For InN (wurtzite), the share of In replaced by B is varied until the volume per atom comes within 0.500 Å³ of 5.769 Å³, with each setting calculated in UPET 0.3.1 at the PET-MAD-S 1.6 level. Calculations can be performed only at 0, 33.3, 66.7, 83.3 and 100 %.

Starting at 0 %, the first result is 15.544 Å³.

The first run was made at the extreme setting of the range, and the value obtained there was too high. Only settings on one side remain, so 33.3 % is run next. It gives 11.319 Å³.

The last two runs are joined by a straight line, which meets the target at roughly 77 %. A run at 83.3 %, the nearest available setting, yields 7.113 Å³.

A linear estimate places the target at about 99 %. Since 100 % is the nearest setting available, the next run is made there, with a result of 5.890 Å³.

This is within the tolerance around the target of 5.769 Å³, and the search is ended after four runs.

All runs described above are listed in the table below in the order in which they were carried out.

```
share replaced (%),volume per atom (Å³)
0,15.544
33.3,11.319
83.3,7.113
100,5.890
```